Finding the biaxial strain in the (001) plane that gives SiGe2SnO8 (Pmmm) the right minimum direct gap

Calculations with PBE in Quantum ESPRESSO are used to track down the biaxial strain in the (001) plane at which the minimum direct gap of SiGe2SnO8 (Pmmm) comes to 1.749 eV, allowing a margin of 0.040 eV. Runs are available at -1.5, -0.75, 0, +0.75 and +1.5 % and at no other settings.

To begin with, a run at -0.75 % gives 1.593 eV. That is too low, but a single run does not reveal which way to go, so a second run follows at +0.75 %. It gives 1.228 eV.

Fitting a straight line to the last two points puts the target near -1.39 %. At -1.5 %, the nearest setting available, the result is 1.777 eV. This is within the tolerance of the target value, so no further runs are needed.